Which biaxial strain in the (0001) plane gives ZrHfCN (P-6m2) a mean nearest-neighbour distance of 2.2697 Å, within 0.0020 Å, is the question here, and calculations with PBE in VASP 6.6.1 settle it. Runs are available at -3, -2, -1 and 0 % and at no other settings.

The search starts at -1 %, where the result is 2.2767 Å. The search now has a value that is too high. Because stretching a crystal usually moves its atoms apart, it turns to -2 %, and this run produces 2.2659 Å. Neither -2 % nor -1 % brings the result within the tolerance, although the target of 2.2697 Å lies between their values. The search therefore reports -2 % as the closest, with 2.2659 Å, and estimates from a straight line between the two that the target lies at about -1.6 %.